Question: which of 12 crystals that contain yttrium has a band gap of 3.090 eV, within 0.100 eV? We calculate the band gap one candidate at a time, using PBE in VASP.

Earlier calculations give the volume per atom of each candidate. The table below lists them.

```
candidate          volume per atom (Å³)
YAu2 (I4/mmm)                      21.2
YTaO4 (P2_1)                       12.2
YVO4 (I4_1/amd)                    13.6
YTaPb2S6 (C2/m)                    24.7
LaYMgO4 (I4mm)                     13.0
YAlNi4 (P-6m2)                     14.3
KYHf2O6 (Amm2)                     14.0
YVCoAg (Amm2)                      19.4
LuYBiSb (R3m)                      30.0
Y2Sc3In3N8 (Pmm2)                  12.9
Y2VGaO7 (Cm)                       14.8
Y3Sc2GaN6 (P3m1)                   12.8
```

We pick candidates using earlier results for crystals that contain yttrium. In that group, a larger volume per atom mostly means a smaller band gap. The first candidate is Y2VGaO7. Its band gap comes out as 2.802 eV. The value falls short. YVO4 has a smaller volume per atom, namely 13.6 Å³. We calculate it and get 2.798 eV. The result for YVO4 does not follow the trend. The volume per atom is not the only thing that counts. Since the value is too low, we look for a smaller volume per atom. YTaO4 has 12.2 Å³. It gives 3.148 eV. This crystal matches the target within the tolerance. The search is done.